The goal is a crystal with a band gap of 1.3 eV, within 0.1 eV, from a pool of 9 crystals that contain indium. Calculations with PBE, run in GPAW, check the candidates one by one. All geometries had first been relaxed with PBEsol, a different method from the one used here.

What is known in advance is the mean atomic mass of each candidate, given in the following table.

| candidate | mean atomic mass (u) |
|---|---|
| Al2GaIn2As2P3 (Pm) | 59.61 |
| In4SbAs3 (Cm) | 100.73 |
| In4Sb3P (Pmm2) | 106.94 |
| AlGaIn4P6 (Cm) | 61.82 |
| In7AsP6 (Cm) | 76.04 |
| ScInO3 (I4/mcm) | 41.55 |
| Al2In2Sb2PN (P3m1) | 71.51 |
| ScInN2 (R-3m) | 46.95 |
| AlInAs2 (P3m1) | 72.91 |

Earlier results for crystals that contain indium show that those with a higher mean atomic mass mostly have a smaller band gap. This guides the choice of the next candidate.

Calculated first, Al2GaIn2As2P3 yields a band gap of 0.7 eV. Since the result is too low, the search turns to ScInO3, whose mean atomic mass is lower at 41.55 u. Its result is 1.4 eV. That matches the target of 1.3 eV within the tolerance, so the search ends with this crystal.